The search concerns 11 crystals of space group Pmm2. The aim is to find one with a minimum direct gap of 0.69 eV ± 0.06 eV, calculating the candidates one at a time with GFN1-xTB in tblite. Earlier calculations provide the following volume per atom for the candidates.

| candidate | volume per atom (Å³) |
|---|---|
| B4SbAsP2 | 13.292 |
| B4P3N | 10.322 |
| Si3PbC4 | 12.445 |
| B4As3N | 11.210 |
| Si5GeC2 | 16.134 |
| B3AsP2 | 12.337 |
| AlB3PN3 | 11.733 |
| SiC3 | 11.243 |
| GaB7P4N4 | 12.810 |
| Si5Ge2PbC4 | 15.303 |
| SiGe | 23.155 |

Earlier results for crystals of space group Pmm2 show that those with a larger volume per atom mostly have a smaller minimum direct gap. This guides the choice.

The calculation for SiGe, the first candidate, yields 0.28 eV. A value below the target calls for a smaller volume per atom. The choice is Si5GeC2, whose volume per atom is 16.134 Å³, and its result is 0.65 eV. This is the crystal sought. The search ends after two runs.